# Target volume per atom for Ge2CO6 (C2): search over biaxial strain in the (001) plane

The aim is to find the biaxial strain in the (001) plane at which the volume per atom of Ge2CO6 (C2) reaches 11.56 Å³, within 0.02 Å³. This is determined by calculations with SevenNet-l3i5+D3(BJ) in SevenNet. Calculations are available only at the following settings: -1.6, -0.8, 0, +0.8 and +1.6 %.

A first calculation at 0 % gives 11.34 Å³.

It is known that stretching a crystal usually gives it more volume. As the value was too low, the search moved to +0.8 %, and the result was 11.45 Å³.

The linear estimate from the last two runs is about +1.60 %. The run is made at +1.6 %, the nearest available setting, and gives 11.56 Å³.

This meets the target within the tolerance. In total, three runs were needed.